Task: find the biaxial strain in the (0001) plane at which the density of Si2GeC2 (R3m) reaches 4.002 g/cm³, within 0.008 g/cm³. Calculations with PBEsol in VASP answer this. The answer must come from runs at -0.8, 0, +0.8 and +1.6 %, since these are the only settings that can be computed.

The first run, at 0 %, gives 4.103 g/cm³. Stretching a crystal usually lowers its density. As the value is too high, +1.6 % is the next setting to try. It gives 4.005 g/cm³. That meets the target within the tolerance. The search stops here after two runs.